### Matching a required volume per atom across crystals of space group Pm-3m

Using PBE in the unnamed code, we calculated the volume per atom for one candidate at a time in order to find which of 14 crystals of space group Pm-3m reaches 22.7 Å³ within 0.9 Å³. The mean atomic mass, which is already known for every candidate, is listed below.

| candidate | mean atomic mass (u) |
|---|---|
| In2As3 | 90.88 |
| Ga4As3N | 64.71 |
| Hg2H3 | 80.84 |
| Nb3As2 | 85.71 |
| Tl | 204.38 |
| Zn3CdF4 | 48.07 |
| Al7Tl | 49.16 |
| Ca4Pt3 | 106.51 |
| Ti2B3 | 25.63 |
| Ag4Sn | 110.04 |
| Cs4Br | 122.31 |
| SbSe4 | 87.53 |
| Y3Be2 | 56.95 |
| Ba3PtC | 123.82 |

Earlier data for crystals of space group Pm-3m suggest that the mean atomic mass and the volume per atom vary together: where the mean atomic mass is higher, the volume per atom is mostly larger as well. The choice of candidates followed this pattern.

1. Cs4Br was calculated first, with a volume per atom of 86.3 Å³.
2. The result lies above the target. The next candidate, Zn3CdF4, has a lower mean atomic mass (48.07 u) and gave 15.2 Å³.
3. Fitting a straight line to the last two results suggests a mean atomic mass of roughly 55.90 u. Y3Be2, at 56.95 u, is the closest of the candidates left and gave 27.3 Å³.
4. To lower the value, a candidate with a lower mean atomic mass was selected. Al7Tl, with 49.16 u, gave 21.5 Å³.

The search was therefore concluded without a match. The results, taken together with the guiding rule, place the mean atomic mass of the sought crystal between 49.16 u and 56.95 u, whereas no remaining candidate lies in that interval. Of the crystals examined, Al7Tl came nearest, with 21.5 Å³.